Tuning the mean nearest-neighbour distance of SiSb2O7 (P6_3/m) by share of Sb replaced by As

For SiSb2O7 (P6_3/m), we seek the share of Sb replaced by As giving a mean nearest-neighbour distance of 1.7631 Å, with a tolerance of 0.0060 Å, from PBE calculations carried out in VASP 6.6.1. Calculations are available only at 0, 25, 50, 75 and 100 %.

At 0 %, the first calculation yields 1.8316 Å. The first run sat at the edge of the available settings and exceeded the target. The search therefore moved inward to 50 %, where the result was 1.7637 Å. The target of 1.7631 Å is thus met within the tolerance, and the search stops here.